This search looks for the biaxial strain in the (111) plane at which Ge3N4 (I-43d) reaches a mean nearest-neighbour distance of 1.8520 Å, within 0.0010 Å. I ran the calculations with PET-OMAD-S in UPET. Calculations can be carried out at -1.5, -0.75, 0, +0.75 and +1.5 % and at no other setting.

Starting point: 0 %, result 1.8480 Å. The last value was too low. Because stretching a crystal usually moves its atoms apart, I chose +1.5 % for the next run, and it gave 1.8554 Å. The linear estimate from the two latest runs is +0.81 %. Taking the nearest setting, +0.75 %, I obtained 1.8518 Å. The result lies within the tolerance of the target, so no further runs are needed.